Question: which of 10 crystals of space group Pm that contain silicon has a density of states near the Fermi level of 0.24 states/eV per atom, within 0.01 states/eV per atom? The density of states near the Fermi level is calculated with LDA in FLEUR, one candidate at a time. Before these calculations, all structures had been relaxed with PBEsol. Known mean atomic mass for each candidate:

```
candidate    mean atomic mass (u)
VPtSiGe                      86.7
PdPt3Si4                    100.5
Ni2Pt2Si3Ge                  83.1
Ti3TaSi3Ge                   60.2
ZrNb2IrSi4                   72.7
Ni2Pd2Si3Ge                  60.9
HfTiW2Si4                    88.3
TiNiSiGe                     51.8
HfTiV2Si4                    55.1
ZrNb2PdSi4                   62.0
```

For crystals of space group Pm that contain silicon, earlier results indicate that the density of states near the Fermi level is mostly lower where the mean atomic mass is higher. The search uses this to decide which candidate to try. Run 1 is VPtSiGe. Its density of states near the Fermi level comes out as 0.64 states/eV per atom. Too high, so the search moves to a higher mean atomic mass. PdPt3Si4 has 100.5 u and gives 0.23 states/eV per atom. This is the one that was looked for, with the target of 0.24 states/eV per atom met.